Question for this entry: at which thickness of a film with (110) faces does the minimum direct gap of ZnO (zinc blende) come to 1.33 eV (within 0.01 eV)? I answer it with PBEsol runs in VASP. My runs have to be done at one of 6.4, 8, 9.7 and 11.3 Å.

Starting at 8 Å, I get 1.21 eV.

Below target. One run is not enough to choose a direction, so next is 11.3 Å, giving 1.04 eV.

Wrong direction. Next is 6.4 Å, on the other side, which gives 1.33 eV.

This is within tolerance, so the search ends after three runs.